Tuning the mean nearest-neighbour distance of Al2Cu5Pt (R-3m) by pressure

Here we look for the pressure at which the mean nearest-neighbour distance of Al2Cu5Pt (R-3m) equals 2.4920 Å, within 0.0020 Å, based on PBE calculations in VASP 6.6.1. Runs are available only at the following settings: 0, 2, 4 and 6 GPa.

The search starts at 0 GPa, which gives 2.5045 Å. So far the result is too high. It is known that pressure usually brings the atoms closer together, which points the search toward 4 GPa. That run gives 2.4823 Å. Drawing a straight line through the last two results puts the target near 2.3 GPa. The closest setting on offer is 2 GPa, and it gives 2.4930 Å. This is close enough to 2.4920 Å, so no further runs are needed.

Each run described above appears in the table below, in the order in which it was carried out.

```
pressure (GPa)  mean nearest-neighbour distance (Å)
0                                            2.5045
4                                            2.4823
2                                            2.4930
```